Among 16 crystals of space group Cmce, we look for a mean nearest-neighbour distance of 1.965 Å within 0.050 Å. Candidates are run one after another with PET-MAD-S 1.6 in UPET.

Each candidate's mean atomic mass is known beforehand and given below.

| candidate | mean atomic mass (u) |
|---|---|
| Ba2PtH6 | 52.9 |
| Ga | 69.7 |
| Ba4P2O | 89.6 |
| Ba2PdH6 | 43.0 |
| YBi2 | 169.0 |
| Hf2Ni3Si4 | 71.7 |
| RuGe2 | 82.1 |
| SrSiN2 | 35.9 |
| Ba2CuH6 | 38.3 |
| KBeN | 20.7 |
| BaSiN2 | 48.4 |
| In | 114.8 |
| Y2WO6 | 50.8 |
| Ba4Ti2PtO10 | 58.8 |
| LaBi2 | 185.6 |
| BeInN | 45.9 |

The choice is guided by earlier results for crystals of space group Cmce: where the mean atomic mass is higher, the mean nearest-neighbour distance is mostly larger as well. First up is YBi2: 3.185 Å. With the result too high, we turn to Ba2PdH6, which has a lower mean atomic mass (43.0 u). Result: 2.079 Å. The linear estimate from the last two results is a mean atomic mass of about 30.0 u. SrSiN2, with 35.9 u, is nearest among those left and gives 1.937 Å. Here the search ends, since this is the crystal that was looked for.